# Searching crystals of space group Cm for a target Young's modulus

Target: a Young's modulus of 127.4 GPa, within 5.0 GPa, among 11 crystals of space group Cm. Candidates were calculated one by one with MACE-MPA-0 in MACE. Earlier calculations give the volume per atom of each candidate:

```
candidate    volume per atom (Å³)
FeCoPd2                      13.8
YAl4InN6                     12.6
MgCd4Te4S                    34.0
SiGeSN2                      15.0
VW2Si3Ge3                    14.2
Ta3Nb4VC6N2                  11.3
Al2SiGeO7                    10.8
VFe5Ge2Sn2                   15.0
YAl4Ga3N8                    11.9
Si10GeC                      18.9
Ga2Ni3Sn2                    16.5
```

For crystals of space group Cm, earlier results show that a larger volume per atom mostly goes with a lower Young's modulus. The choice of candidate follows this.

First up is FeCoPd2: its Young's modulus comes out at 152.3 GPa. Too high. A larger volume per atom should help, so Ga2Ni3Sn2 (16.5 Å³) comes next, giving 101.1 GPa. The value is too low, so the next candidate, VW2Si3Ge3, has a smaller volume per atom (14.2 Å³). It yields 331.9 GPa. The value is too high, so the next candidate, SiGeSN2, has a larger volume per atom (15.0 Å³). It yields 130.7 GPa. This is the crystal sought, so the search ends here.